## The transverse strain of ScGe2SbSe5 (P3m1) as a function of strain along [1-100] under uniaxial stress

We ask at which strain along [1-100] under uniaxial stress the transverse strain of ScGe2SbSe5 (P3m1) reaches −0.4 %, within 0.1 %, and answer with LDA calculations in SIESTA. Runs are available at -3, -1.5, +1.5 and +3 % and at no other setting.

Our first run uses −1.5 % and returns 0.4 %.

With the value too high, the study turns to the side that the physics favours, because a crystal that is stretched in one direction usually shrinks across it. It runs +3 % and obtains −0.8 %.

A straight line through the last two runs reaches the target at about +1.5 %. The nearest available setting, +1.5 %, gives −0.4 %.

The result lies within the tolerance, which ends the search after three runs.